Find, with GLLB-SC in GPAW, the strain along [0001] under uniaxial stress that gives Zn3CdO4 (P3m1) a band gap of 1.33 eV within 0.01 eV. The crystal structures were relaxed beforehand with PBEsol. Only the settings 0, +1.5, +3 and +4.5 % are available for runs.

The run at 0 % comes out at 1.42 eV.

Since the first run, at an end setting, already gave a value that is too high, only one side is left. Next: +1.5 %, giving 1.38 eV.

A linear estimate puts the target at about +3.4 %, so +3 % is next and gives 1.33 eV.

This lies within the tolerance. Done after three runs.